The aim here is to find the share of S replaced by Se that gives Bi3SbTe3S3 (Cm) a volume per atom of 29.3 Å³ within 0.1 Å³. All calculations were done with PBE+D3(BJ) in VASP. Only 0, 33.3, 66.7 and 100 % can be used as settings.

The first run, at 66.7 %, gives 30.1 Å³. This is above the target, and a single run does not show which way to go, so I made a second run at 33.3 %. It gives 29.8 Å³.

Since the last step did not go far enough, I moved on to 0 % and obtained 29.3 Å³. The value is within the tolerance, so the search was complete after three runs.

I summarize every run from this section in the following table, in the order in which it was made.

| share replaced (%) | volume per atom (Å³) |
|---|---|
| 66.7 | 30.1 |
| 33.3 | 29.8 |
| 0 | 29.3 |